The goal is the share of Cr replaced by Co at which CrSBr (single layer) has a net spin moment per atom of 0.235 μB, to within 0.040 μB. Each run uses HSE03 in VASP 6.6.1. PBE was used for the relaxation that preceded these calculations. Only 0, 25, 50 and 75 % are open to calculation.

The first setting tried is 50 %. It yields 0.500 μB.

The value is too high, and one point gives no direction. A second run at 75 % gives 0.251 μB. This meets the target, 0.235 μB, within the tolerance. The search took two runs.